Which of these 13 crystals that contain cobalt has a transverse speed of sound of 3.4 km/s, within 0.1 km/s? We calculate the transverse speed of sound one candidate at a time, using PET-OMat-S in UPET 0.3.1.

Earlier calculations give the mean nearest-neighbour distance of each candidate:

| candidate | structure | mean nearest-neighbour distance (Å) |
|---|---|---|
| NbCoSi2 | P4/mmm | 2.579 |
| ZrV2Co2 | I4/mmm | 2.440 |
| Al6Co3AgPt2 | P-3m1 | 2.572 |
| Co2NiIr | P3m1 | 2.493 |
| In6CoCu2Ag3 | P2/m | 2.731 |
| CoCu4 | I4/m | 2.530 |
| Fe3Co3Ni5Pt | Pm | 2.468 |
| La2In8Co | P4/mmm | 3.080 |
| LiCo2O4 | Imma | 1.880 |
| FeCo2Pd2 | C2/m | 2.499 |
| VMn3Fe4Co4Si4 | P-43m | 2.422 |
| CoRh | WC type | 2.587 |
| CoPdSi2 | Pmc2_1 | 2.327 |

Earlier results for crystals that contain cobalt show that a larger mean nearest-neighbour distance mostly goes with a lower transverse speed of sound. This guides the choice.

Start: La2In8Co, with a transverse speed of sound of 2.0 km/s. Below target. Next candidate: Co2NiIr, whose mean nearest-neighbour distance is smaller at 2.493 Å. Result: 2.9 km/s. The result is below target. We move to a smaller mean nearest-neighbour distance and pick CoPdSi2 (2.327 Å). Result: 3.4 km/s. This is the crystal in question, and the search is done.